The aim is to locate the share of Se replaced by S for which the mean nearest-neighbour distance of WSe2 (single layer) comes to 2.42 Å within 0.01 Å, using PBE in VASP 6.6.1. The choice is restricted to 0, 25, 50, 75 and 100 %, since those are the only settings at which runs can be made.

The first run, at 25 %, gives 2.52 Å. The result lies above the target, and a second run at 0 % is needed to see which way the value moves. It comes out at 2.56 Å. The last step went the wrong way, so the next run is on the other side, at 75 %, giving 2.45 Å. Drawing a straight line through the two most recent points puts the target near 95 %, so the next run is at 100 %, the closest setting available, and it yields 2.42 Å. The result is within the tolerance, which ends the search after four runs.